We determine the biaxial strain in the (0001) plane at which the c-axis lattice thermal conductivity at 300 K of ZnO (wurtzite) reaches 50.48 W/(m K) to within 0.40 W/(m K), using PBEsol calculations performed with VASP 6.6.1. The set of settings at which runs were possible comprises -0.8, 0, +0.8 and +1.6 % and no others.

The first run, at +1.6 %, gives 47.48 W/(m K).

A result that is too low at the outermost setting leaves only one direction open. The subsequent run therefore used +0.8 %, for which the value was 50.47 W/(m K). With this result inside the tolerance, the search is complete after two runs in total.